Picking out one of the sheets that contain zinc by its ionisation energy

We're looking among 10 sheets that contain zinc for one with an ionisation energy of 7.02 eV, to within 0.10 eV. We work through them one by one, using PBE+D3(BJ) in Quantum ESPRESSO.

Here is the band gap of each candidate, from earlier calculations:

```json
[
  {"candidate": "ZnCl2", "form": "3 layers", "band gap (eV)": 4.0},
  {"candidate": "Mg2ZnCl6", "form": "2 layers", "band gap (eV)": 4.7},
  {"candidate": "ZnBi2Se4", "form": "2 layers", "band gap (eV)": 0.5},
  {"candidate": "ZnCdCl4", "form": "single layer", "band gap (eV)": 4.1},
  {"candidate": "ZnCd3Cl8", "form": "2 layers", "band gap (eV)": 3.8},
  {"candidate": "ZnPS3", "form": "3 layers", "band gap (eV)": 2.1},
  {"candidate": "ZnCd2Cl6", "form": "single layer", "band gap (eV)": 4.1},
  {"candidate": "MgZnCl4", "form": "3 layers", "band gap (eV)": 4.4},
  {"candidate": "Zn2PCl", "form": "single layer", "band gap (eV)": 0.2},
  {"candidate": "ZnCdBr2Cl2", "form": "single layer", "band gap (eV)": 3.5}
]
```

So to pick the next candidate, we lean on what earlier results show for sheets that contain zinc: those with a larger band gap mostly have a higher ionisation energy.

Our first calculation is for ZnCdCl4, and it gives 7.85 eV.

Since the result is above the target, we pick ZnCdBr2Cl2 with its smaller band gap of 3.5 eV. That gives 7.22 eV.

Too high. Next is ZnPS3, whose band gap is smaller at 2.1 eV, and it gives 6.01 eV.

So here's where we ended up after three runs. Going by the results and the rule we searched with, the crystal we want should have a band gap between 2.1 eV and 3.5 eV. None of the candidates we haven't tried falls in that window, though. The closest we got was ZnCdBr2Cl2, at 7.22 eV.